We seek the share of Zn replaced by Ca that brings the density of Hf4Zn3SnO12 (Im-3) to 8.11 g/cm³, within 0.06 g/cm³, using PBEsol calculations in Quantum ESPRESSO. Restriction: the setting is limited to 0, 33.3, 66.7 and 100 %.

At 66.7 %, the first run gives 7.76 g/cm³.

Below the target, with no direction known from a single run. Run 2, at 0 %: 8.56 g/cm³.

By a straight line through the last two points, the target lies at about 38 %. Next run at 33.3 %, the nearest possible setting, gives 8.13 g/cm³.

The result lies within the tolerance around the target 8.11 g/cm³. The search stops after three runs.

Summary of runs in the sequence carried out:

| share replaced (%) | density (g/cm³) |
|---|---|
| 66.7 | 7.76 |
| 0 | 8.56 |
| 33.3 | 8.13 |